### Pressure as a control on the volume per atom of AlIn2N3 (P-3m1)

At which pressure does the volume per atom of AlIn2N3 (P-3m1) come to 11.39 Å³, within 0.02 Å³? Calculations with PBE in Quantum ESPRESSO 7.5 are used to answer this. Only the settings 0, 2, 4 and 8 GPa were available for the runs.

At 0 GPa, the first run yields 11.51 Å³. With the value too high, the choice of the next setting follows from the fact that pressure lowers the volume per atom. It is 2 GPa, with a result of 11.38 Å³. That result lies close enough to 11.39 Å³, so no further run is needed. Exactly 11.39 Å³ would, by interpolation between the runs, correspond to about 1.85 GPa.